We seek the biaxial strain in the (010) plane at which the in-plane stress of Y3BiSe2O4 (Amm2) comes to -1.005 GPa, within 0.200 GPa. Each run is a calculation with r2SCAN+rVV10 in VASP. Calculations can be run only at the settings -1, -0.5, +0.5 and +1 %.

The first run, at +1 %, gives 1.768 GPa. The current value is too high. Since more stretching needs more tensile stress, the setting should move accordingly. The next run uses +0.5 %. Its value is 0.901 GPa. A linear estimate from the last two runs puts the target near -0.60 %. We run at -0.5 %, the closest available setting, and obtain -0.940 GPa. This value is close enough to the target of -1.005 GPa. No further run is needed.